# Matching a wanted maximum zone-centre phonon frequency without LO shift among crystals that contain zirconium

Which of 11 crystals that contain zirconium has a maximum zone-centre phonon frequency without LO shift of 848.51 cm⁻¹, within 20.00 cm⁻¹? I calculated the maximum zone-centre phonon frequency without LO shift with MACE-MPA-0 in MACE, one candidate at a time.

For every candidate, the mean atomic mass is already known:

| candidate | structure | mean atomic mass (u) |
|---|---|---|
| ZrRuPb2O6 | P4mm | 70.3 |
| KZr2BiO6 | P4/mmm | 52.7 |
| ZrIr2MoSi2 | Pmc2_1 | 104.6 |
| ZrHfPb2O6 | I4/m | 78.0 |
| ZrRuN | Pmn2_1 | 68.8 |
| ZrPtSi | Pnma | 104.8 |
| ZrNb2VN4 | P3m1 | 48.0 |
| Zr3Si3N8 | R3 | 33.6 |
| BaZrAl2O6 | Imm2 | 37.9 |
| NaNdZr2O6 | Fm-3m | 44.6 |
| Zr6TiTe2 | P-62m | 94.5 |

To pick the next candidate, I leaned on a pattern seen in earlier results for crystals that contain zirconium: where the mean atomic mass is higher, the maximum zone-centre phonon frequency without LO shift is mostly lower.

The first candidate is KZr2BiO6, and its maximum zone-centre phonon frequency without LO shift comes out as 769.65 cm⁻¹. Falling short of the target, I turned to a crystal with a lower mean atomic mass, NaNdZr2O6 at 44.6 u. It gives 849.16 cm⁻¹. That value is what I was looking for, so the search ends with this crystal.